For La2Al4Cu3Ag3 (Amm2), the strain along [010] under uniaxial stress is to be found at which the density comes to 6.93 g/cm³, with a tolerance of 0.01 g/cm³. The runs are done with PET-OMAD-S in UPET. Runs can be performed at the following settings only: -1.6, -0.8, 0, +0.8 and +1.6 %.

The search is started at -1.6 %, where 6.95 g/cm³ results.

It is known that stretching a crystal usually lowers its density. With the current value too high, the search was therefore moved to 0 %, which gave 6.90 g/cm³.

From a straight line through the last two results, the target is expected near -0.96 %. The run is made at -0.8 % and gives 6.93 g/cm³.

Since the tolerance is satisfied, the search stops at this point, after three runs.